At which strain along [001] under uniaxial stress does the mean nearest-neighbour distance of ScNbO4 (P2/c) reach 1.9373 Å, within 0.0006 Å? We answer this with PBEsol calculations in the unnamed plane-wave code. Calculations can be done at -2, -1, 0, +1 and +2 % only.

At -2 %, the first run gives 1.9342 Å. The value so far is too low. Since stretching a crystal usually moves its atoms apart, the next setting is 0 %. It gives 1.9397 Å. From a straight line through the last two points, the target lies at about -0.9 %. The run at -1 % gives 1.9369 Å. This lies within the tolerance. The search stops here, after three runs.